**La2O3 (P-3m1): setting the transverse strain by way of the strain along [1-100] under uniaxial stress**

Here the task is to find which strain along [1-100] under uniaxial stress gives La2O3 (P-3m1) a transverse strain of -0.3 %, within 0.1 %, and r2SCAN0 calculations in VASP do the work. We're limited here, because the only settings available for a run are -1.5, -0.75, +0.75 and +1.5 %.

Beginning at -0.75 %, the result is 0.4 %. What we have so far is too high. Physics helps here: a crystal that is stretched in one direction usually shrinks across it. Following that, the next setting is +1.5 %, and it gives -0.6 %. From the last two runs, a straight line suggests about +0.83 %. So +0.75 % is next, being the nearest we have, and it comes out at -0.3 %. That result is within the tolerance, and the search ends.